## Finding a target minimum direct gap among crystals that contain magnesium

Among 13 crystals that contain magnesium, one with a minimum direct gap of 2.4 eV (tolerance 0.1 eV) is wanted. Candidates are calculated singly with r2SCAN+D3(BJ) in VASP 6.6.1. All calculations start from structures relaxed with r2SCAN.

The table below lists the known mean atomic mass for every candidate.

```
candidate             mean atomic mass (u)
Mg2Zn2Te3S (Pmm2)                    74.28
Mg2ZnCd3S6 (P2/m)                    53.63
Mg3Cd2O5 (R-3m)                      37.77
Mg2GeO4 (P-3m1)                      26.46
MgAlInO4 (Imma)                      32.87
Mg3HgSe2S2 (Pmm2)                    61.95
MgZn2CdO4 (Pm)                       41.43
MgZn3O4 (Cm)                         35.56
MgZnO2 (Cm)                          30.42
LuMgCuAs2 (P3m1)                     82.53
MgZn2S3 (P-3m1)                      41.87
MgS (P6_3mc)                         28.18
MgSnAsP (I2_12_12_1)                 62.23
```

Previous results for crystals that contain magnesium show mean atomic mass and minimum direct gap moving in opposite directions in most cases, with a higher mean atomic mass usually paired with a smaller minimum direct gap. This guides the selection.

Starting with MgSnAsP, we obtain a minimum direct gap of 1.4 eV. Since the value is too low, we choose MgZn2S3, whose mean atomic mass is lower at 41.87 u. The result is 1.7 eV. Below the target, so the search turns to a lower mean atomic mass. MgZnO2, at 30.42 u, yields 2.4 eV. The search therefore ends here, with this crystal as the one sought.